Target: a volume per atom of 23.74 Å³, tolerance 0.60 Å³, among 11 crystals that contain magnesium. The calculations use PET-OMat-S in UPET 0.3.1 and treat one candidate at a time.

Already known for each candidate is the mean atomic mass, listed here:

| candidate | structure | mean atomic mass (u) |
|---|---|---|
| MgCr4Ga | P4/nmm | 50.34 |
| MgO | P4_2/mnm | 20.15 |
| Mg3Zn2Cd5Se4S6 | P1 | 63.70 |
| Mg3Sn | Cu3Au type | 47.91 |
| MgHgSe2 | P6_3mc | 95.71 |
| MgZn2Te3 | I-4m2 | 89.64 |
| Mg3HgSe2S2 | Cm | 61.95 |
| Ca2MgZnI2N2 | Cmm2 | 56.46 |
| MgAg2SiS4 | Pmn2_1 | 49.55 |
| MgCuW2O8 | P2 | 48.63 |
| LiMgP | P-62m | 20.74 |

For crystals that contain magnesium, earlier results link a higher mean atomic mass to a larger volume per atom in most cases. The search uses this to pick candidates.

1. The first calculation treats MgO and yields 12.78 Å³.
2. Since the value is too low, we choose Ca2MgZnI2N2, whose mean atomic mass is higher at 56.46 u. Its result is 25.43 Å³.
3. A linear estimate points to a mean atomic mass of roughly 51.61 u. The closest remaining candidate is MgCr4Ga, with 50.34 u. It yields 13.54 Å³.

The search ends without a match. The results so far and the search rule place the wanted crystal at a mean atomic mass between 50.34 u and 56.46 u, but no untried candidate falls in that range. The closest result is that of Ca2MgZnI2N2, at 25.43 Å³.